This brief seeks the pressure that brings the lattice parameter c of MnTl4SnF12 (R-3m) to 28.817 Å within 0.100 Å, using PBEsol in GPAW 26.7.0. Only the following settings can be calculated: 0, 2, 4, 6 and 8 GPa.

A first run at 4 GPa yields 28.231 Å. 0 GPa is chosen next because the value is too low and pressure usually shortens the lattice parameters. It gives 29.514 Å. A straight line through the last two runs reaches the target at about 2.2 GPa. The nearest available setting is 2 GPa, which gives 28.766 Å. The result is close enough to the target, and no further runs are needed.

The table below gives every run, in chronological order.

| pressure (GPa) | c (Å) |
|---|---|
| 4 | 28.231 |
| 0 | 29.514 |
| 2 | 28.766 |